### Finding the pressure that gives Ta (bcc) a chosen Drude plasma energy

The question: at which pressure does the Drude plasma energy of Ta (bcc) reach 9.085 eV, within 0.010 eV? Calculations with optB88-vdW in VASP 6.6.1 answer it. Only the settings 0, 1.5, 3 and 4.5 GPa are open to us.

At 0 GPa, the first run yields 8.881 eV. The first run used an extreme setting. Its value is too low. Only settings on one side remain. The next run uses 1.5 GPa. It gives 8.959 eV. Draw a straight line through the last two results. It meets the target near 3.9 GPa. We run the nearest setting, 4.5 GPa, and get 9.086 eV. This meets the target within the tolerance. The search took three runs.